## On the shear strain between [100] and [010] required for a chosen mean nearest-neighbour distance in FePt (Imm2)

Using VASP 6.6.1 at the PBEsol level, we search for the shear strain between [100] and [010] at which FePt (Imm2) attains a mean nearest-neighbour distance of 2.6151 Å, to within 0.0010 Å. The search is restricted to the discrete settings 0, +1.8, +3.6 and +5.4 %.

A first run is performed at 0 % and gives 2.6237 Å.

The starting setting lay at the end of the available range and produced a value that was too high. Only settings on one side are thus admissible, and +3.6 %, tested next, gives 2.6148 Å.

The result agrees with 2.6151 Å to within the tolerance, so the search ends here, after two runs in total.

Interpolating between the calculated points, the target of 2.6151 Å itself would be attained at about +3.48 %.